At which biaxial strain in the (0001) plane does the band gap of NaCNO (R3m) reach 5.912 eV, within 0.004 eV? Calculations with HSE06 in Quantum ESPRESSO 7.5 answer this. A word on the structures: they were relaxed with PBEsol before the calculations reported here. Calculations are available only at the following settings: -2.4, -1.2, 0, +1.2 and +2.4 %.

At 0 %, the starting point, the result is 5.874 eV. This is too low, and a single run does not tell us in which direction to move, so a second run is made at +1.2 %. It gives 5.847 eV. A straight line through the last two runs reaches the target at about -1.7 %. The nearest setting available is -1.2 %, which gives 5.901 eV. The step was in the right direction but too short. A run further on, at -2.4 %, gives 5.922 eV. Here the search finds no suitable setting. The target of 5.912 eV falls between the results for -2.4 % and -1.2 %, yet both miss it by more than the tolerance. The best available choice is -2.4 %, with 5.922 eV. Linear interpolation between the two results suggests the target would be met at about -1.8 %.